## How to pick, from crystals that contain lanthanum, a crystal with a given volume per atom

This search asks which of 13 crystals that contain lanthanum reaches a volume per atom of 26.663 Å³, with a tolerance of 0.700 Å³. The calculations use PBEsol in VASP and treat the candidates one by one.

The following table lists the candidates together with their mean atomic mass, which is already known.

```json
[
  {"candidate": "LaGe2Sn2 (P-3m1)", "mean atomic mass (u)": 104.3},
  {"candidate": "LaGa5Co (P4/mmm)", "mean atomic mass (u)": 78.1},
  {"candidate": "La3AlO6 (P3m1)", "mean atomic mass (u)": 54.0},
  {"candidate": "La3GaBr3 (Pm-3m)", "mean atomic mass (u)": 103.7},
  {"candidate": "LaAg3B2 (P6/mmm)", "mean atomic mass (u)": 80.7},
  {"candidate": "La6ZnPbC2 (P4/mmm)", "mean atomic mass (u)": 113.0},
  {"candidate": "NaLaTi2S6 (P4/mmm)", "mean atomic mass (u)": 45.0},
  {"candidate": "La5Sn3I (P6_3/mcm)", "mean atomic mass (u)": 130.8},
  {"candidate": "La3InC (Pm-3m)", "mean atomic mass (u)": 108.7},
  {"candidate": "La2Al3Ga3Pd4 (P6/mmm)", "mean atomic mass (u)": 82.8},
  {"candidate": "LaSmPt2Rh2 (Imm2)", "mean atomic mass (u)": 147.5},
  {"candidate": "LaIO (P4/nmm)", "mean atomic mass (u)": 93.9},
  {"candidate": "LaScCuO4 (I4mm)", "mean atomic mass (u)": 44.5}
]
```

Earlier results for crystals that contain lanthanum show that those with a higher mean atomic mass mostly have a larger volume per atom as well, and we can use this to guide our choice.

Our first choice is LaScCuO4. Its volume per atom turns out to be 11.942 Å³. That falls short of the target, so we move to a higher mean atomic mass and calculate La6ZnPbC2 (113.0 u). The result is 27.132 Å³. So this is the crystal we were looking for, with a result close enough to 26.663 Å³. The search took two runs.